Selecting one of the crystals of space group Pm that contain oxygen by its formation energy

Among 10 crystals of space group Pm that contain oxygen, one is sought whose formation energy lies within 0.08 eV/atom of -3.42 eV/atom. Each candidate is calculated in turn with PBEsol in ABINIT. For each candidate the mean atomic mass is known in advance. The table gives these values.

```
candidate     mean atomic mass (u)
La2LuYO6                     63.77
Rb3NaLi4O4                   30.93
BaCaHf2O6                    63.04
BaCaZr2O6                    45.59
WPbO5                        67.29
AlGa3O6                      33.21
ZrHfGeSnO8                   49.09
Li4H8Br3ClO4                 18.75
BaCaTi2O6                    36.91
ZnBe3SO3                     21.56
```

Earlier work on crystals of space group Pm that contain oxygen shows that a higher mean atomic mass is mostly found together with a lower formation energy, and this is used to direct the search.

AlGa3O6 is calculated first, giving a formation energy of -2.11 eV/atom. Above target. Next: La2LuYO6, higher mean atomic mass (63.77 u). Result: -3.49 eV/atom. That identifies the crystal in question, and the search stops here.